For Co5Pd (P4/mmm), a lattice parameter a of 2.5668 Å is wanted, with a tolerance of 0.0020 Å. The share of Co replaced by Cu is changed from run to run, and the lattice parameter a is calculated each time with PBEsol in Quantum ESPRESSO 7.5. It should be kept in mind that runs are possible at 0, 5, 10 and 20 % and at no other settings.

At 0 %, the first run gives 2.5425 Å. A value that is too low was found at the first setting, which lies at the edge of the available range. All remaining candidates are on one side of it. 10 % is therefore chosen, and the result is 2.5677 Å. This is within the tolerance, so the search is complete. When the results of the runs are interpolated, a setting of about 9.64 % is found for exactly 2.5668 Å.